Calculations with PBE+D3(BJ) in GPAW are used to find the pressure at which the minimum direct gap of RbPb2I5 (I4/mcm) comes to 1.92 eV, within 0.01 eV. All calculations were performed on structures previously relaxed with PBEsol. Runs are possible at 0, 2, 4 and 6 GPa and at no other settings.

A first run was made at 4 GPa, giving 1.73 eV. The result is too low. Since one run does not show which way to go, a second run was made at 0 GPa, giving 1.94 eV. The target lies between the results at 0 GPa and 4 GPa, so 2 GPa was tried next. It gave 1.92 eV. The result lies within the tolerance of the target, and no further runs are made. In total, three runs were required.

The runs reported so far are collected in the following table, in the order in which they were made.

| pressure (GPa) | minimum direct gap (eV) |
|---|---|
| 4 | 1.73 |
| 0 | 1.94 |
| 2 | 1.92 |